To find the biaxial strain in the (001) plane that gives Li2O (antifluorite) a mean nearest-neighbour distance of 1.963 Å within 0.002 Å, I ran PBEsol calculations in VASP 6.6.1. The setup allows runs at -2, -1, 0, +1 and +2 % and at no other settings.

At 0 %, the first run gives 1.986 Å. The value so far is too high. Since stretching a crystal usually moves its atoms apart, the next run was −1 %, which gave 1.974 Å. A straight line through the last two runs reaches the target at about −1.9 %. The nearest available setting is −2 %, which gives 1.962 Å. This meets the target of 1.963 Å within the tolerance, and the search stops after three runs.